# Finding the pressure at which MoB2 (P6/mmm) reaches a chosen Fermi velocity

This part asks at which pressure the Fermi velocity of MoB2 (P6/mmm) comes to 6.507 ×10⁵ m/s, with a tolerance of 0.020 ×10⁵ m/s. To answer this, calculations were run with PBE in Quantum ESPRESSO. Only a fixed set of settings is available for the runs, namely 0, 5, 10, 15 and 20 GPa.

The value at 0 GPa, the first setting tried, is 6.372 ×10⁵ m/s. Since the first result was too low and it came from the setting at the very end of the range, the search had to move in the only direction left. This led to 10 GPa, which gave 6.611 ×10⁵ m/s.

From the last two runs, a straight line would reach the target near 5.6 GPa. Since the nearest available setting is 5 GPa, the next run uses it and gives 6.495 ×10⁵ m/s. With this value inside the tolerance, the search is finished.

To make the steps easier to follow, every run described above is listed in the table below in the order it was made.

```
pressure (GPa),mean Fermi velocity (×10⁵ m/s)
0,6.372
10,6.611
5,6.495
```